For BN (zinc blende) we set out to find the thickness of a film with (110) faces at which its ionisation energy reaches 6.929 eV, within 0.005 eV, by calculation with r2SCAN in VASP. The geometries entering these calculations come from an earlier relaxation with PBE. Only the settings 5.1, 9, 12.8 and 16.7 Å were available for runs, and no values between them have been computed.

The first run, at 9 Å, gave 6.919 eV. That was lower than wanted, but one run could not show which way to go, so we probed at 16.7 Å as well and found 6.954 eV. The runs at 9 Å and 16.7 Å enclose the target, and a run at 12.8 Å, between the two, gave 6.931 eV. This lies within the tolerance, so the search ended here after three runs.